Calculations with LDA, run in FLEUR, are used to find the biaxial strain in the (0001) plane at which AlCu (WC type) has a Fermi velocity of 7.866 ×10⁵ m/s to within 0.010 ×10⁵ m/s. The available settings are limited to 0, +0.8, +1.6 and +2.4 %.

At 0 %, the first result is 8.150 ×10⁵ m/s. Too high at the first, end-of-range setting. That leaves settings on one side only. The next, +1.6 %, gives 7.948 ×10⁵ m/s. From the last two runs, a linear estimate places the target at roughly +2.25 %. The run at +2.4 %, the nearest setting, yields 7.869 ×10⁵ m/s. The result is close enough to the target, and no further runs are needed.

Table of runs, in order of execution:

| strain (%) | mean Fermi velocity (×10⁵ m/s) |
|---|---|
| 0 | 8.150 |
| 1.6 | 7.948 |
| 2.4 | 7.869 |